Finding the share of Si replaced by B that gives Si3C2 (Cm) a chosen lattice parameter c

What share of Si replaced by B brings the lattice parameter c of Si3C2 (Cm) to 4.6570 Å? We accept anything within 0.0040 Å and find it with PET-OMat-S calculations in UPET. The list of possible settings is short: 0, 4.17, 8.33 and 16.67 %. Nothing outside that list can be run.

At 16.67 %, our first calculation comes out at 4.5579 Å. Starting at the edge of the available settings gave a value below what we want. Nothing lies past that edge, so the search can only continue inward, with 4.17 %. That run gives 4.6451 Å. We keep going in the same direction, to 0 %, since the last step didn't reach the target. The result is 4.6658 Å. We end up with 0 % and 4.17 %, two neighbouring settings whose results bracket 4.6570 Å without either falling within the tolerance. The closer one is 0 %, at 4.6658 Å. A straight line between them crosses the target at about 1.8 %.